At which strain along [0001] under uniaxial stress does MgZnSe2 (R-3m) reach a volume per atom of 20.217 Å³, within 0.020 Å³? We answer this with PBE calculations in Quantum ESPRESSO. Any run has to use one of -2, -1, 0, +1 and +2 %.

A first run at 0 % returns 20.102 Å³.

So far the result is too low. Given that stretching a crystal usually gives it more volume, +1 % is the natural next step, and it gives 20.215 Å³.

This lies within the tolerance of the target, so the search ends after two runs.